## Finding the pressure that gives Hf4CN2 (Cmme) its target mean nearest-neighbour distance

The question for Hf4CN2 (Cmme) is at which pressure its mean nearest-neighbour distance reaches 2.222 Å, within 0.001 Å. We answer it with r2SCAN calculations in VASP. The choice is restricted to the settings we can actually run, which are 0, 2.5, 5 and 10 GPa.

First up is 0 GPa, giving 2.235 Å. So far the result is too high. We know that pressure usually brings the atoms closer together, so that points to 5 GPa as the next setting. It gives 2.222 Å. The search ends here, since this is within the tolerance. Total: two runs.